## Searching among crystals that contain niobium for a target elastic constant C44

We search 12 crystals that contain niobium for one whose elastic constant C44 equals 65.44 GPa within 5.00 GPa. Each candidate requires a calculation with PET-MAD-S 1.6, carried out in UPET.

Earlier calculations give the formation energy for each candidate, as shown below.

```
candidate         formation energy (eV/atom)
Nb2Mo2CN3 (P3m1)                     -0.7000
Ta2NbN3 (P-6)                        -1.2985
NbS (NiAs type)                      -1.0990
Ti3Nb2N5 (R-3m)                      -1.6484
Ta2Nb3P5 (P-6m2)                     -1.0776
HfNb5N6 (P-6m2)                      -1.4366
NbPtMo2 (P4/mmm)                     -0.1454
TiTaNbC3 (I4mm)                      -0.8604
NbSi2 (P6_222)                       -0.5341
Ti4NbN5 (R-3m)                       -1.8242
Nb2Si2CN (P4mm)                      -0.2793
NbP (I4_1md)                         -1.1070
```

Among crystals that contain niobium, a higher formation energy has mostly been found together with a lower elastic constant C44 in earlier results. The search makes use of this. We begin with Ti4NbN5, which gives 185.90 GPa. The result exceeds the target. The next candidate therefore has a higher formation energy: NbSi2 (-0.5341 eV/atom), which gives 145.98 GPa. Too high. We move to a higher formation energy and take NbPtMo2, whose formation energy is -0.1454 eV/atom. The result is 65.50 GPa. With this value the target of 65.44 GPa is met within the tolerance, and this crystal is taken as the one sought.